At which strain along [0001] under uniaxial stress does YbMn2BiSb (P3m1) have a volume per atom of 24.637 Å³, within 0.009 Å³? Calculations with PBEsol in VASP provide the answer. Runs exist for -0.8, 0, +0.8 and +1.6 % and for no other settings, so the question has to be answered on this grid.

A first calculation at +0.8 % yields 24.576 Å³. Our current result is too low. We know from physics that stretching a crystal usually gives it more volume. This points to +1.6 % as the next setting, and the calculation gives 24.633 Å³. This result is close enough to the target of 24.637 Å³, and the search stops after two runs.